## A worked example: screening crystals of space group P-3m1 by maximum zone-centre phonon frequency without LO shift

Here we search among 12 crystals of space group P-3m1 for a maximum zone-centre phonon frequency without LO shift of 184.7 cm⁻¹. A result within 20.0 cm⁻¹ counts as a match. We calculate the candidates one after another with PET-OMat-S in UPET. Earlier calculations give us the volume per atom of every candidate. These values are collected in the following table.

```
candidate    volume per atom (Å³)
Ta2NbGe3                    18.31
CaMn2Sb2                    26.74
Ti3Ta3Al2C4                 13.15
CoCu2Au3Sn6                 21.03
BaSr2Sn3O9                  14.18
NbCrRu4N6                    9.75
Al6Co3AgIr2                 13.17
Zr2InSe3                    24.69
Mg4CdCoO6                   10.33
TiMnP2                      14.51
TaV5Si2C4                   11.04
In3Co2Ni                    15.42
```

Among crystals of space group P-3m1, a larger volume per atom mostly goes together with a lower maximum zone-centre phonon frequency without LO shift, as earlier results show. This gives us a useful hint for choosing the next candidate.

1. To begin, we calculate Zr2InSe3 and obtain a maximum zone-centre phonon frequency without LO shift of 240.7 cm⁻¹.
2. To bring the value down, a crystal with a larger volume per atom is needed. CaMn2Sb2, with a volume per atom of 26.74 Å³, gives 180.8 cm⁻¹.

This lies close enough to 184.7 cm⁻¹, so the search ends with this crystal after two runs.